# Tuning the band gap of TiCu4S4 (I-42m) by thickness of a film with (001) faces

Question: at which thickness of a film with (001) faces does the band gap of TiCu4S4 (I-42m) reach 1.017 eV, within 0.003 eV? Calculations with PBE in SIESTA 5.4.2 are used to answer it. Only the following settings can be checked: 5.3, 10.7, 16 and 21.4 Å.

First, at 10.7 Å: 0.955 eV.
Since the value is too low and the direction is not yet known, a second run was made at 21.4 Å. It gives 1.026 eV.
Between 10.7 Å and 21.4 Å the target is crossed. A run at 16 Å gives 1.018 eV.
The result meets the target (1.017 eV) within tolerance. Search complete.